We search 10 crystals that contain indium for a crystal whose minimum direct gap is 0.897 eV to within 0.030 eV. Each candidate is calculated separately with r2SCAN, using VASP.

Earlier calculations provide the mean nearest-neighbour distance of all candidates, listed here.

```
candidate          mean nearest-neighbour distance (Å)
AlGaInN3 (P6_3mc)                               1.9441
In3Fe (P4_2/mnm)                                2.6069
GaIn3Te2S2 (F222)                               2.8152
Ga3InAs4 (I-42m)                                2.4781
Sc5InN6 (P2/m)                                  2.2461
AlIn2Sb3 (P3m1)                                 2.7521
AlIn3Cu4O8 (P2/m)                               1.9066
Al5In2As6P (Cm)                                 2.4593
AlGaIn3P5 (R3m)                                 2.4361
In3BN4 (R-3m)                                   2.1863
```

For crystals that contain indium, earlier results suggest that the minimum direct gap is mostly smaller where the mean nearest-neighbour distance is larger. We use this as a guide. The search begins with Ga3InAs4, for which the minimum direct gap is 0.612 eV. Since the result is below the target, the next candidate should have a smaller mean nearest-neighbour distance. We choose Sc5InN6 (2.2461 Å), which gives 0.917 eV. That is within the tolerance, so the search ends with this crystal.